The aim is to find which of 9 crystals of three elements has a band gap of 0.58 eV, to within 0.10 eV. The band gap is calculated for one candidate at a time with mBJ in VASP 6.6.1. Prior to these calculations, all structures had been relaxed using PBE.

The mean atomic mass is already known for every candidate and is listed below.

```
candidate,mean atomic mass (u)
MgSiP2 (I-42d),28.58
Ge3SnS4 (Cmmm),58.10
YNbO4 (Cmmm),40.97
ZnAg2O2 (P2_1/c),62.62
LiCrO2 (C2/m),22.73
Al2GaN3 (P-3m1),27.62
Na3IO (Pm-3m),42.37
Mg2ZnO3 (Immm),27.00
ZnSiN2 (Pna2_1),30.37
```

Previous results show a tendency, within crystals of three elements, for a higher mean atomic mass to go with a smaller band gap. This informs the order in which candidates are examined. A first calculation, for Mg2ZnO3, returns 4.49 eV. Since the result is above the target, ZnAg2O2 is chosen next for its higher mean atomic mass of 62.62 u. Its result is 0.55 eV. This meets the target of 0.58 eV to within tolerance, and the search among the crystals ends.